I looked for the share of S replaced by Se at which the volume per atom of ZrTaW2S8 (Pmm2) hits 19.69 Å³ (tolerance 0.10 Å³), using r2SCAN+D3(BJ) in VASP. Runs are only available at 0, 12.5, 62.5, 75 and 100 %.

At 100 % the result is 22.01 Å³.

The value from the first run, at the edge of the available settings, is too high. That leaves one direction only, and 75 % gives 21.35 Å³.

The last two runs, joined by a straight line, put the target near 12 %. The closest available, 12.5 %, gives 19.69 Å³.

That meets the target of 19.69 Å³ within the tolerance, so no further runs are needed.

For reference, here are all the runs in the order they were made.

| share replaced (%) | volume per atom (Å³) |
|---|---|
| 100 | 22.01 |
| 75 | 21.35 |
| 12.5 | 19.69 |